# Search over pressure for a target effective electron mass of S (P3_221)

For S (P3_221), the pressure is sought at which the effective electron mass equals 0.819 mₑ to within 0.020 mₑ. The runs were made in FLEUR MaX-R8.1 with LDA. Before the values were calculated, the structures were relaxed with PBE+D3(BJ). Calculations can be carried out only at the following settings: 0, 1.5, 3 and 4.5 GPa.

A first run was made at 0 GPa, giving 1.310 mₑ. The first run was made at an end of the available range, and the value obtained was too high. Only settings on one side therefore remain, and 3 GPa is used next. A value of 0.929 mₑ is obtained. The linear estimate based on the last two runs is about 3.9 GPa. Since 4.5 GPa is the nearest available setting, it was chosen, giving 0.811 mₑ. The tolerance is met, so the search is ended here.